The question considered is which of 12 films with (0001) faces reaches a minimum direct gap of 0.924 eV, with a tolerance of 0.200 eV. The minimum direct gap is computed candidate by candidate, with PBEsol in VASP.

Earlier calculations give the following values of mean nearest-neighbour distance for the candidates.

| candidate | crystal structure | film | mean nearest-neighbour distance (Å) |
|---|---|---|---|
| MgTi2SnO6(0001) | – | 9 Å, Sn at the surface | 1.916 |
| Ga2O3(0001) | – | 9 Å, Ga at the surface | 1.879 |
| MgSnO3(0001) | R-3 | 18.8 Å | 2.019 |
| Sc2O3(0001) | P-3m1 | 5.5 Å | 2.114 |
| Bi(0001) | R-3m | 3.9 Å | 3.074 |
| Y3GaO6(0001) | – | 10 Å, Ga at the surface | 2.066 |
| CO2(0001) | P3_121 | 6.1 Å | 1.319 |
| Te(0001) | P3_121 | 6.0 Å | 3.031 |
| Y2O3(0001) | P-3m1 | 5.8 Å | 2.265 |
| Al2O3(0001) | R-3c | 8.7 Å | 1.797 |
| MgTiO3(0001) | R-3 | 18.5 Å | 1.895 |
| Sr3GaN3(0001) | P6_3/m | 5.4 Å | 2.184 |

The search draws on a tendency seen in earlier results for films with (0001) faces, where those with a larger mean nearest-neighbour distance mostly have a smaller minimum direct gap.

For Al2O3(0001), the first crystal calculated, the minimum direct gap is 4.873 eV. The value is above the target. Next comes a crystal with a larger mean nearest-neighbour distance: Te(0001), at 3.031 Å. Its result is 0.960 eV. The search is complete: Te(0001) reaches 0.960 eV, within the tolerance.